This search looks among 10 crystals of four elements for one whose minimum direct gap equals 3.344 eV, within 0.100 eV. Candidates are calculated one after the other with r2SCAN+rVV10 in the unnamed code. The calculations start from structures that were relaxed earlier with PBEsol.

The search is guided by the mean atomic mass, which is known for each candidate and listed here.

```
candidate   structure  mean atomic mass (u)
Sc2AlGaO6          R3                  28.3
TaAl2SbO8          Cm                  40.4
TaNbAl2O8          Cm                  38.0
BaHfIn2O6      P4/mmm                  64.1
BaSc2HfO6      P4/mmm                  50.2
HfSi4GeN8          Pm                  34.0
Li2TiWO6         P4/m                  34.2
Zr2TiSn3O9       Amm2                  48.7
Ti2SnPbO6      P4/mmm                  51.8
Na2Cu2TeO6       C2/m                  36.1
```

For crystals of four elements, earlier results indicate that the minimum direct gap is mostly smaller where the mean atomic mass is higher. The search uses this to decide which candidate to try.

Starting with Li2TiWO6, the calculated minimum direct gap is 2.315 eV. Because the value is too low, the search turns to Sc2AlGaO6, which has a lower mean atomic mass (28.3 u). The calculation gives 5.491 eV. From the last two points, a straight line predicts a mean atomic mass of roughly 32.3 u. The nearest remaining crystal is HfSi4GeN8, with 34.0 u. It yields 3.346 eV. That meets the target of 3.344 eV within the tolerance, and the search stops after three runs.